### Volume per atom of Hf4WC5 (R-3m) as a function of strain along [0001] under uniaxial stress

Using PET-MAD-S 1.6 in UPET, runs at several settings of the strain along [0001] under uniaxial stress are made until the volume per atom of Hf4WC5 (R-3m) lies within 0.01 Å³ of 12.07 Å³. The available settings are limited to 0, +0.8, +1.6 and +2.4 %.

The search begins at +0.8 %, with a result of 12.02 Å³. Given that stretching a crystal usually gives it more volume and that the present value is too low, the next run uses +2.4 %. Its result is 12.12 Å³.

From a linear estimate through the last two points, the target lies at about +1.60 %. The run at the nearest available setting, +1.6 %, gives 12.07 Å³. At +1.6 %, with 12.07 Å³, the result lies within the tolerance, and the search ends after three runs.